There are 12 crystals that contain molybdenum to choose from. The aim is a Debye temperature of 468.2 K, within 10.0 K. Candidates are calculated one after the other with PET-OMat-S in UPET.

Earlier calculations give the volume per atom for every candidate. The following table lists them.

```
candidate	structure	volume per atom (Å³)
W4MoN5	P-6m2	10.33
Ta2WMo2	Fmmm	16.78
Co6WMo	P-6m2	11.48
TaCrMo2P4	Pmm2	14.32
TaPt2Mo5	P-4m2	15.98
HfWMo2N2	P4mm	12.63
Ti2NbAl12Mo	P4/mmm	15.66
Ti2MoN3	Immm	9.76
WMoO6	P-1	14.03
MoSnS4	Cmmm	21.83
MoSiC2	P3m1	11.58
Al10CuMo	R-3	15.69
```

The choice is guided by a trend. For crystals that contain molybdenum, those with a larger volume per atom mostly show a lower Debye temperature.

1. The starting candidate is TaPt2Mo5. The value obtained is 312.6 K.
2. The result lies below the target. We therefore turn to a crystal with a smaller volume per atom: MoSiC2, at 11.58 Å³. Its value is 502.9 K.
3. A linear estimate from the last two results points to a volume per atom near 12.38 Å³. The closest candidate left is HfWMo2N2, with 12.63 Å³. Its value is 465.8 K.

With this result the target is met. The search ends here.